This section determines the strain along [001] under uniaxial stress for which the uniaxial stress of HfTi3O8 (C2/m) is -1.11 GPa within 0.20 GPa. All runs use PET-OMat-S in UPET 0.3.1. Runs are available at -1.6, -0.8, +0.8 and +1.6 % and at no intermediate or further settings.

At +1.6 %, the first calculation gives 2.54 GPa.

The result so far is too high. Since more stretching needs more tensile stress, the next run used -0.8 %, which gave -1.10 GPa. This is sufficiently close to the target of -1.11 GPa, so the search ends after two runs.